## Tuning the volume per atom of Al2AsP (R3m) by strain along [1-100] under uniaxial stress

For Al2AsP (R3m), the question is which strain along [1-100] under uniaxial stress gives a volume per atom of 21.555 Å³ within 0.008 Å³. Each run is a PBEsol calculation in VASP 6.6.1. The answer is limited to the computed settings, which are -1.5, -1, -0.5 and 0 %.

The search begins at -1.5 % with a result of 21.501 Å³.
The current result is too low, and stretching a crystal usually gives it more volume. The search therefore moves to -0.5 %. This gives 21.604 Å³.
Drawing a straight line through the last two runs puts the target near -0.98 %. The closest available setting is -1 %, which gives 21.552 Å³.
The result meets the target of 21.555 Å³ within the tolerance. The search is complete.